Search over biaxial strain in the (001) plane for a chosen mean nearest-neighbour distance in NiPtGe2 (P2_1/m)

At which biaxial strain in the (001) plane does the mean nearest-neighbour distance of NiPtGe2 (P2_1/m) come to 2.3738 Å, within 0.0004 Å? Calculations with SCAN in VASP are used to answer this. Calculations are available only at the following settings: -1, -0.5, 0 and +0.5 %.

The search begins at 0 %, which gives 2.3801 Å.

As the result to date is too high, and because stretching a crystal usually moves its atoms apart, the search moves to -0.5 %. This gives 2.3750 Å.

The last step went the right way but not far enough, so the next run is at -1 %. It gives 2.3737 Å.

With 2.3737 Å at -1 %, the target is reached.

Between the runs, interpolation puts exactly 2.3738 Å at about -0.962 %.

The following table gives each of these runs in turn, in the order in which they were carried out.

| strain (%) | mean nearest-neighbour distance (Å) |
|---|---|
| 0 | 2.3801 |
| -0.5 | 2.3750 |
| -1 | 2.3737 |